Which of 11 crystals that contain germanium has an effective hole mass of 3.278 mₑ, within 0.090 mₑ? I calculated the effective hole mass with GLLB-SC in GPAW 26.7.0, one candidate at a time. The crystal structures come from an earlier relaxation with PBEsol.

For each candidate, the band gap is already known from earlier calculations. I collect these values in the following table.

| candidate | structure | band gap (eV) |
|---|---|---|
| SiGe | I-4m2 | 0.82 |
| Si3GeSn2 | Imm2 | 0.42 |
| ZrPtGe | half-Heusler | 1.56 |
| Si5GeC6 | Cm | 2.48 |
| GeSnF4 | C222_1 | 5.55 |
| ZrHfGeSnO8 | Pm | 4.32 |
| ZnTl2GeSe4 | I-42m | 1.08 |
| GePb2Te2S | P3m1 | 0.95 |
| SrAlGeH | P3m1 | 1.55 |
| GeO2 | P4_12_12 | 6.30 |
| CdGePbSe4 | I-4 | 2.26 |

For crystals that contain germanium, earlier results indicate that a larger band gap mostly goes with a larger effective hole mass, and I chose the candidates with this in mind. The first candidate is GeSnF4, and its effective hole mass comes out as 1.607 mₑ. Too low, so I looked for a larger band gap and took GeO2 (6.30 eV). The result is 3.239 mₑ. This crystal is the one I was looking for.